For RbBr (CsCl type), we search for the thickness of a film with (110) faces that gives a band gap of 3.89 eV, with a tolerance of 0.01 eV. The calculations use PBE+D3(BJ) in CP2K 2026.2. Before running these calculations, we relaxed all structures with LDA. The settings we are able to run are 5.6, 11.2, 16.8 and 22.4 Å, and no others.

Our starting point is 22.4 Å, with a result of 3.96 eV. The first run used the setting at one end of the range, and its result was already too high. That leaves only the settings on one side, so the next run uses 16.8 Å, which gives 3.94 eV. The last step went the right way but not far enough, so we go further, to 5.6 Å. That gives 3.87 eV. The target lies between the results at 5.6 Å and 16.8 Å, so we try 11.2 Å, which lies in between. It gives 3.89 eV. That is close enough to 3.89 eV, and the search ends after four runs.